Among 11 crystals that contain antimony, the search looks for a mean nearest-neighbour distance of 2.53 Å, allowing 0.02 Å. Each candidate is calculated separately with PBEsol in VASP 6.6.1. Known beforehand for all candidates is the mean atomic mass, given here:

| candidate | structure | mean atomic mass (u) |
|---|---|---|
| La2CuIrSb4 | P-4m2 | 127.58 |
| GaInSbAs | C2/m | 95.31 |
| WSbP | Cmc2_1 | 112.19 |
| KIn3Sb2Te2 | P-4m2 | 110.28 |
| In2Sb2Te3Se3 | Imm2 | 109.29 |
| GaBSb2 | P-4m2 | 81.01 |
| Al2Ga2Bi3Sb | Pm | 117.76 |
| La2SbO2 | I4/mmm | 86.32 |
| Sb2O3 | P4_2/mcm | 58.30 |
| AlGa2InSb4 | P3m1 | 96.04 |
| MnNiSb | half-Heusler | 78.46 |

Previous results on crystals that contain antimony indicate that the mean nearest-neighbour distance is mostly larger when the mean atomic mass is higher. This trend directs the search.

First, GaInSbAs is calculated. Result: 2.82 Å. The value is too high. The candidate MnNiSb has a lower mean atomic mass, 78.46 u, and its result is 2.52 Å. This matches 2.53 Å within the tolerance. The search ends here.